**Elastic constant C44 of Mg2FeH6 (Fm-3m) as a function of pressure**

This section searches for the pressure that gives Mg2FeH6 (Fm-3m) an elastic constant C44 of 75 GPa, with a tolerance of 2 GPa. All runs use PBEsol, as implemented in VASP. The available settings are limited to 0, 5, 10 and 20 GPa.

A first calculation at 0 GPa gives 64 GPa. Settings on only one side remain after the first run, at an extreme setting, returned a value that is too low. Running 5 GPa next gives 75 GPa. This run is within the tolerance, and the search concludes after two runs.